Question: which of 11 crystals with the antifluorite structure has a transverse speed of sound of 1.605 km/s, within 0.200 km/s? Method: HSE06 in the unnamed plane-wave code, one candidate per run.

Earlier calculations provide these values of the volume per atom:

```
candidate  volume per atom (Å³)
Cd2Si                    22.278
K2O                      21.803
Zn2Sn                    21.971
Al2Co                    14.559
Zn2Ge                    18.204
In2Rh                    21.020
Be2C                      6.654
Mg2C                     13.227
Rb2O                     25.901
Zn2Si                    17.186
In2Pd                    21.870
```

Earlier results for crystals with the antifluorite structure show that a larger volume per atom mostly goes with a lower transverse speed of sound. This guides the choice of candidates.

Mg2C is calculated first. It gives 5.911 km/s. Above the target. The search turns to Cd2Si, whose volume per atom is 22.278 Å³, a larger value. Its result is 1.956 km/s. Too high. Rb2O is chosen next for its larger volume per atom of 25.901 Å³. The result is 1.522 km/s. This crystal is the one sought. The search ends.